### Screening crystals that contain barium by volume per atom

Among 9 crystals that contain barium, we want one whose volume per atom is 10.9 Å³, within 1.0 Å³. The volume per atom comes from PBEsol calculations in the unnamed code, one crystal at a time.

The table below lists the known mean atomic mass of each candidate.

| candidate | mean atomic mass (u) |
|---|---|
| BaRu3 (Cu3Au type) | 110.1 |
| BaF2 (P6_3/mmc) | 58.4 |
| BaBe (WC type) | 73.2 |
| BaS (Pmm2) | 84.7 |
| BaTiO3 (Amm2) | 46.6 |
| BaB6 (Pm-3m) | 28.9 |
| BaO (zinc blende) | 76.7 |
| Ba3SbP (P1) | 112.9 |
| BaTe (rock salt) | 132.5 |

We use a trend from earlier results. In crystals that contain barium, a higher mean atomic mass usually comes with a larger volume per atom.

The first candidate is BaBe. The calculation gives 34.3 Å³. This is too high. So we pick a crystal with a lower mean atomic mass: BaB6, with 28.9 u. It gives 10.9 Å³. This is the crystal we were looking for.